Pressure required for a given band gap of GaSe (R3m)

The aim is to find the pressure at which GaSe (R3m) has a band gap of 1.75 eV, within 0.02 eV. The band gap is calculated with HSE06+D3 in VASP 6.6.1. The settings at which a run can be performed are 0, 1.5, 3 and 4.5 GPa, and no intermediate values are available.

Starting point: 0 GPa, with a result of 1.89 eV. Because the starting setting lies at the edge of the range and its result is too high, the remaining settings all lie on one side. Of these, 1.5 GPa is run next and yields 1.75 eV. The result matches 1.75 eV within the tolerance. The search ends here.